Goal: among 10 tungsten-doped crystals that contain oxygen, find one with a change in volume per atom of −0.5 % (tolerance 0.1 %). Each candidate is calculated separately in the unnamed plane-wave code at the PBEsol level.

The table below gives the distance to the site's neighbours of the candidates as found in earlier calculations.

| candidate | crystal structure | defect | mean distance to neighbours (Å) |
|---|---|---|---|
| HfO2 | P4_2/nmc | W-doped, cell of 48 atoms | 2.021 |
| BiVO4 | I4_1/amd | W-doped, cell of 36 atoms | 1.774 |
| PbSb2O6 | P-31m | W-doped, cell of 54 atoms | 1.952 |
| Si2N2O | Cmc2_1 | W-doped, cell of 60 atoms | 1.938 |
| MoO3 | P2_1/c | W-doped, cell of 32 atoms | 1.934 |
| MoSnO4 | I4_1md | W-doped, cell of 24 atoms | 1.969 |
| MgTaNbO6 | P-42_1m | W-doped, cell of 36 atoms | 1.940 |
| MgMoO4 | C2/m | W-doped, cell of 24 atoms | 1.780 |
| Li2TaNbO6 | R3 | W-doped, cell of 40 atoms | 1.940 |
| Na2MoO4 | spinel | W-doped, cell of 28 atoms | 1.787 |

Earlier results for tungsten-doped crystals that contain oxygen show that those with a larger distance to the site's neighbours mostly have a smaller change in volume per atom. This guides the choice.

Beginning with W-doped Si2N2O gives 1.6 %. To bring the value down, W-doped HfO2 is chosen (distance to the site's neighbours 2.021 Å, larger). Result: −0.7 %. To bring the value up, W-doped MoSnO4 is chosen (distance to the site's neighbours 1.969 Å, smaller). Result: 0.7 %. Nothing found. The rule and the results so far put the wanted distance to the site's neighbours between 1.969 Å and 2.021 Å. No candidate left untried lies in that window. Nearest was W-doped HfO2, at −0.7 %.